The aim is to find the biaxial strain in the (100) plane at which In2O3 (C2/m) has a density of 7.019 g/cm³, within 0.020 g/cm³. The runs use PET-OMAD-S+D3(BJ) in UPET. Runs can be made at -2, -1, 0, +1 and +2 % only.

The first run is made at 0 %. The result is 7.093 g/cm³. The last result was too high. In general, stretching a crystal usually lowers its density. This led to +2 % as the next setting, with a result of 6.936 g/cm³. By a linear estimate, the target lies at about +0.9 %. The run is made at +1 %, the nearest possible setting. It yields 7.017 g/cm³. The value is within the tolerance of the target, so the search stopped.